The workflow varies the pressure for In3Cu3Ag4 (Amm2). It stops when the calculated mean nearest-neighbour distance is within 0.0050 Å of 2.7247 Å. All runs use PBEsol in VASP. Calculations are restricted to the settings 0, 5, 10 and 20 GPa.

The first run is at 0 GPa. It gives 2.7460 Å. The current value is too high. It is known that pressure usually brings the atoms closer together. The search therefore moves to 5 GPa, which gives 2.7235 Å. This meets the tolerance. The workflow ends the search. An interpolation between the runs puts the exact value of 2.7247 Å at about 4.73 GPa.